### Finding the biaxial strain in the (010) plane that gives AlGaO3 (C2/m) a chosen density

For AlGaO3 (C2/m), the goal is a density of 4.965 g/cm³, with a tolerance of 0.010 g/cm³. The setting to vary is the biaxial strain in the (010) plane, and each run is a PET-MAD-S 1.6 calculation in UPET. The available runs cover -1.2, 0, +1.2 and +2.4 % and nothing in between.

Starting from +2.4 %, the calculation gives 4.702 g/cm³. So far the result is too low, and stretching a crystal usually lowers its density. That points the search toward 0 %, where the value becomes 4.879 g/cm³.

A linear estimate from the last two results points to about -1.2 %. We run the nearest available setting, -1.2 %, and get 4.967 g/cm³. With the target reached within the tolerance, no further runs are needed. In total the search took three runs.